**Adjustment of biaxial strain in the (0001) plane to set the effective hole mass of AlInO3 (P6_3/mmc)**

The aim was to find the biaxial strain in the (0001) plane at which the effective hole mass of AlInO3 (P6_3/mmc) reached 1.384 mₑ, within 0.008 mₑ. This was answered with PBEsol calculations in GPAW 26.7.0. The set of settings was fixed in advance at -1.5, -0.75, 0, +0.75 and +1.5 %, so runs could be made at these values only.

The first run, at 0 %, gave 1.442 mₑ. The result exceeded the target, but a single run gave no direction. A second run at +1.5 % gave 1.384 mₑ. This was within the tolerance, and the search ended after two runs.